La2ScAlO6 (P4/mmm): lattice parameter c against pressure

For La2ScAlO6 (P4/mmm), the lattice parameter c depends on the pressure. Using CHGNet 0.3.0 in the chgnet package, we search for the pressure that gives 7.732 Å, within 0.005 Å. Consider only 0, 2, 4 and 8 GPa, since runs at any other setting are not possible here.

Start with 0 GPa. The result is 7.829 Å. The value so far is too high. Since pressure usually shortens the lattice parameters, the next setting is 2 GPa. It gives 7.803 Å. A linear estimate based on the last two runs gives about 7.5 GPa. At 8 GPa, the nearest available setting, the result is 7.730 Å. The result is within the tolerance of the target value, so no further run is needed. The search took three runs.